# Finding a crystal with a given minimum direct gap among crystals of two elements

One candidate at a time, the minimum direct gap is calculated with r2SCAN in GPAW 26.7.0 until one of 12 crystals of two elements gives 0.44 eV within 0.10 eV. Geometries come from an earlier relaxation with PBE+D3(BJ).

Listed below, the mean atomic mass of every candidate, known beforehand.

```
candidate  structure  mean atomic mass (u)
CuI             P3m1                  95.2
Li2P3           C2/m                  21.4
SiSe2           Ibam                  62.0
Bi2Te3          R-3m                 160.2
GaSe          P6_3mc                  74.3
CdCl2           R-3m                  61.1
WSe2        P6_3/mmc                 113.9
GaTe           P-6m2                  98.7
WO2         P6_3/mmc                  71.9
ZrO2       CdI2 type                  41.1
SnO2          P6_3mc                  50.2
Nb2O5           C2/c                  38.0
```

The choice of candidate relies on earlier results for crystals of two elements, in which a higher mean atomic mass mostly came with a smaller minimum direct gap.

1. First run on Li2P3: 1.09 eV.
2. The result is too high. The next candidate is ZrO2, with a higher mean atomic mass of 41.1 u. It gives 4.89 eV.
3. Contrary to the expected trend, ZrO2 ends up further from the target. The mean atomic mass does not account for everything. A higher mean atomic mass should lower the result. Candidate Bi2Te3 (160.2 u) gives 0.46 eV.

That matches the target within tolerance. The search ends with this crystal.